Search among crystals that contain strontium for a set mean nearest-neighbour distance

Search among 11 crystals that contain strontium for a mean nearest-neighbour distance of 2.9495 Å, tolerance 0.0400 Å. Method: PBEsol in VASP, one candidate per run. Known mean atomic mass for all candidates:

```
candidate           mean atomic mass (u)
Sr2SO5 (C2/m)                       35.9
Sr2ScTaO6 (Fm-3m)                   49.7
SrPd (Cmcm)                         97.0
K5Sr2Bi3 (I4/mmm)                   99.8
Sr2NbAlO6 (Fm-3m)                   39.1
Sr2TeS (R-3m)                       83.7
SrCaMn2O6 (Fm-3m)                   33.4
SrZr2SnO6 (Pmm2)                    48.5
Sr5CaGeSnO2 (Amm2)                  70.2
SrMg3Se4 (Pm-3m)                    59.6
SrCaMg4Sb4 (P2/m)                   71.2
```

For crystals that contain strontium, earlier results show a trend: those with a higher mean atomic mass mostly have a larger mean nearest-neighbour distance. The search uses this.

The first run is on Sr2NbAlO6. It gives 2.0827 Å. Below target. Next candidate: SrCaMg4Sb4, whose mean atomic mass is higher at 71.2 u. Result: 2.9325 Å. The target was 2.9495 Å. This crystal meets it, so the search stops.